The aim was to find, among 10 crystals of two elements, one whose volume per atom is 26.6 Å³ to within 0.7 Å³, calculating candidates one after another with PBE+D4 in VASP.

Below, each candidate is shown with its known mean atomic mass.

| candidate | mean atomic mass (u) |
|---|---|
| CaS (rock salt) | 36.07 |
| BN (P6_3/mmc) | 12.41 |
| MnO2 (P-3m1) | 28.98 |
| ZrB (P4/mmm) | 51.02 |
| FeO (rock salt) | 35.92 |
| K2S (antifluorite) | 36.75 |
| GaN (rock salt) | 41.87 |
| ZnAu (CsCl type) | 131.18 |
| In3Se (Cu3Au type) | 105.86 |
| PbS (P1) | 119.63 |

In earlier results for crystals of two elements, the volume per atom was mostly larger where the mean atomic mass was higher. The search uses this as a guide.

We started with MnO2, which gives 10.7 Å³. This is too low, so we turned to a crystal with a higher mean atomic mass: In3Se, whose mean atomic mass is 105.86 u, gives 26.0 Å³. That is close enough to the target, 26.6 Å³, and the search ends with this crystal after two runs.